**Selection of a crystal by band gap from crystals that contain indium**

Among 11 crystals that contain indium, one with a band gap of 2.558 eV, within 0.100 eV, was sought. Candidates were calculated one after another with r2SCAN in GPAW 26.7.0. The calculations used structures relaxed beforehand with PBEsol. The mean atomic mass of each candidate was already known and is listed below.

<table>
<tr><th>candidate</th><th>structure</th><th>mean atomic mass (u)</th></tr>
<tr><td>GaInSbAs</td><td>R3m</td><td>95.31</td></tr>
<tr><td>AlGaIn2Sb2As2</td><td>Pmm2</td><td>89.96</td></tr>
<tr><td>YInO3</td><td>P3m1</td><td>50.34</td></tr>
<tr><td>Al2GaInS6</td><td>Pm</td><td>43.09</td></tr>
<tr><td>YInN2</td><td>R-3m</td><td>57.94</td></tr>
<tr><td>In4Cu7Pd</td><td>P-3m1</td><td>84.21</td></tr>
<tr><td>AlIn3As2P2</td><td>Fmm2</td><td>72.90</td></tr>
<tr><td>InAgAu</td><td>R3m</td><td>139.89</td></tr>
<tr><td>InCu</td><td>CsCl type</td><td>89.18</td></tr>
<tr><td>GaIn3P4</td><td>Pmm2</td><td>67.26</td></tr>
<tr><td>MgAlInO4</td><td>Imma</td><td>32.87</td></tr>
</table>

Among crystals that contain indium, a higher mean atomic mass had mostly gone with a smaller band gap in earlier results. The search used this as a guide, within crystals that contain indium only.

For MgAlInO4, the first candidate, the result was 3.371 eV.

Too high. A higher mean atomic mass was sought, and YInO3, at 50.34 u, gave 2.607 eV.

This was the crystal sought, and the search for 2.558 eV ended after two runs.